At which biaxial strain in the (10-10) plane does the in-plane stress of SrGaGeH (P3m1) reach −2.322 GPa, within 0.200 GPa? This is answered here by calculations with PBEsol in CP2K. The data set covers the settings -2, -1, +1 and +2 % and no others.

We begin at −1 %, where the calculation gives −1.082 GPa.

Because more stretching needs more tensile stress, a result that is too high tells us which side to search on. The next run uses −2 % and gives −2.254 GPa. This meets the target within the tolerance, and the search stops after two runs.